Identifying a crystal with a specified band gap among crystals that contain lithium

The aim of this search is to find which of 12 crystals that contain lithium has a band gap of 5.440 eV, within 0.200 eV. The band gap is calculated for one candidate at a time with revTPSS in VASP. The structures used here were relaxed beforehand with r2SCAN.

The mean atomic mass of each candidate is already known and is listed in the following table.

| candidate | structure | mean atomic mass (u) |
|---|---|---|
| LiIn2Ag | P4/mmm | 86.11 |
| LiTiSnBiO6 | R3 | 47.85 |
| LiZr2AlO6 | Pmm2 | 31.24 |
| LiNbSe3 | R-3c | 67.35 |
| LiSi2N3 | Cmc2_1 | 17.52 |
| LiAg3 | Cu3Au type | 82.64 |
| Li2AuSn | F-43m | 82.39 |
| LiTi2AlO6 | Pmm2 | 22.57 |
| LiVPO5 | Pnma | 21.11 |
| Li2SiO3 | Cmc2_1 | 14.99 |
| LiHf2AlO6 | Pmm2 | 48.69 |
| LiBiSe3 | R-3c | 90.57 |

Within crystals that contain lithium, earlier results suggest that the band gap is mostly smaller where the mean atomic mass is higher. The candidates are chosen with this in mind.

The first candidate is LiIn2Ag, whose band gap comes out as 0.000 eV.

As the value is too low, the search moved to a lower mean atomic mass, taking LiSi2N3 (17.52 u). The outcome was 5.134 eV.

The result lies below the target. Accordingly, Li2SiO3 was selected, whose mean atomic mass of 14.99 u is lower. Its calculation yielded 5.441 eV.

This crystal meets the requirement, and the search is accordingly closed.